Which of 10 crystals of space group Immm has an effective hole mass of 1.372 mₑ, within 0.050 mₑ? We calculated the effective hole mass for one candidate at a time with PBEsol in VASP 6.6.1.

For each candidate, the minimum direct gap from earlier calculations is as follows:

| candidate | minimum direct gap (eV) |
|---|---|
| Na5Br2Cl3 | 4.208 |
| Mg2SnSe3 | 0.934 |
| KIn2Cl3 | 2.035 |
| Mg5Zn2O7 | 2.719 |
| GaIn2N3 | 0.402 |
| SiSn3O8 | 1.390 |
| HfSi3O8 | 3.527 |
| YIn2N3 | 0.626 |
| Zr2HfTiO8 | 2.623 |
| Sc2AlN3 | 1.507 |

Earlier results for crystals of space group Immm suggest that the effective hole mass is mostly larger where the minimum direct gap is larger, and the search uses this as a guide.

The search starts with Mg5Zn2O7, giving 1.561 mₑ.

That is too high, so next is a crystal with a smaller minimum direct gap: Zr2HfTiO8, at 2.623 eV. It gives 1.994 mₑ.

The result for Zr2HfTiO8 moved away from the target, against the rule of thumb, so the minimum direct gap is not all that counts. The search continues. To bring the value down, we pick a crystal whose minimum direct gap is smaller: SiSn3O8, at 1.390 eV. The result is 1.379 mₑ.

That identifies the crystal sought, and no further candidates are needed.